For Sc3Ga2N5 (I4/mmm), the share of Ga replaced by Y is varied until the lattice parameter a reaches 3.176 Å, within 0.008 Å. Each value comes from PBEsol in Quantum ESPRESSO. Settings available for runs: 0, 25, 50, 75 and 100 %. Intermediate values are not covered.

We start at 100 % and obtain 3.292 Å. 75 % is tried next and gives 3.243 Å. It was the only direction left, because the first run used an extreme setting and its value was too high. A straight line through the last two runs reaches the target at about 41 %. The nearest available setting is 50 %, which gives 3.215 Å. From a linear estimate the target lies at about 15 %. Running at the nearest setting, 25 %, yields 3.173 Å. This is within the tolerance, so the search ends.